### Finding a crystal with a wanted density among crystals of three elements

Among 16 crystals of three elements, which has a density of 12.90 g/cm³? We accept a deviation of 0.30 g/cm³. The density comes from vdW-DF-cx calculations in SIESTA, one candidate at a time. As a guide, here is the known mean atomic mass of every candidate.

```
candidate	mean atomic mass (u)
SiGePb2 (C2/m)	129
In8Sb3As5 (Cm)	104
Sc5Al2P7 (C2/m)	35
MgSc3C (Pm-3m)	34
YScO3 (R32)	36
CuAg5Sn2 (Pmm2)	105
GaAgO2 (P6_3/mmc)	52
Sc2SnTe4 (I-4m2)	103
TiWSi4 (Amm2)	57
InAuPd2 (Heusler)	131
In2SbAs (P-4m2)	107
In2TeSe (Fmmm)	109
Ta2VC3 (P-6)	75
TiNiGe (Pnma)	60
NbS2F (Amm2)	44
HfTeSe (P2/m)	128
```

For crystals of three elements, earlier results show that a higher mean atomic mass mostly goes with a higher density. This guides the choice.

TiWSi4 is tried first. Its density is 6.75 g/cm³.

The result falls short of the target, so a higher mean atomic mass is needed. InAuPd2 has 131 u and gives 13.06 g/cm³.

InAuPd2 gives 13.06 g/cm³ and so meets the target. That took two runs.